Selecting a crystal from crystals of four elements by its elastic constant C13

Which of 12 crystals of four elements has an elastic constant C13 of 43.0 GPa, within 4.0 GPa? To answer this, the elastic constant C13 was calculated one candidate at a time using MACE-MPA-0 in MACE 0.3.16.

Earlier calculations provide the volume per atom of all the candidates, and these values are collected in the following table.

| candidate | structure | volume per atom (Å³) |
|---|---|---|
| InNi2AuSb | P3m1 | 17.47 |
| Al3Ga4InAs8 | R3m | 24.29 |
| MgZnCd2O4 | P-4m2 | 14.50 |
| Sr3Ru2SnO9 | P4/mmm | 13.06 |
| Fe3Co4Ni2Si3 | P-3m1 | 11.16 |
| Cs2Sr2Br3Cl3 | P-4m2 | 40.46 |
| La2Lu2Y2O9 | P3m1 | 14.36 |
| Hf3Nb2MoN6 | P-3m1 | 11.31 |
| BeCdSeS | P3m1 | 21.47 |
| Sn2Pb2Te3Se | P4/mmm | 32.96 |
| CaRuSO2 | P4/mmm | 15.73 |
| CaZrPI | R3m | 25.18 |

The choice of candidates was guided by earlier results for crystals of four elements, which show that those with a larger volume per atom mostly have a lower elastic constant C13.

The first calculation was done for Sr3Ru2SnO9, and the result is 110.9 GPa. The result is too high, which points to a larger volume per atom. The next candidate is therefore Al3Ga4InAs8, with a volume per atom of 24.29 Å³, and it gives 36.3 GPa. A linear estimate from the last two results places the target near a volume per atom of 23.28 Å³. Among the candidates left, BeCdSeS is closest at 21.47 Å³, and its result is 45.2 GPa. This is close enough to the target of 43.0 GPa, so this crystal is the one that was sought, found after three runs.